Calculations with PBE in VASP were used to find the biaxial strain in the (010) plane at which WMoSi2Ge2 (Cm) has a mean nearest-neighbour distance of 2.618 Å, within 0.002 Å. Calculations are restricted to the settings -3, -2, -1 and 0 %, and no others can be run.

At 0 %, the first run gave 2.633 Å. So far the value is too high. The next setting, -2 %, was picked on the side indicated by the fact that stretching a crystal usually moves its atoms apart, and it gave 2.602 Å.

The last two runs, joined by a straight line, reach the target at about -1.0 %. The run at -1 %, the nearest available setting, gave 2.619 Å. With this result the target of 2.618 Å is reached within the tolerance, and the search was ended after three runs.